Problem: find the share of Al replaced by Ga at which the lattice parameter a of AlAgS2 (P3m1) reaches 3.556 Å within 0.003 Å. The lattice parameter a is calculated with PBEsol in GPAW. Only the settings 0, 33.3, 66.7 and 100 % can be computed.

Starting at 66.7 %, the result is 3.537 Å. Result below target, direction unknown. Second run at 100 %: 3.554 Å. The deviation from 3.556 Å is within the tolerance. The search is complete after two runs.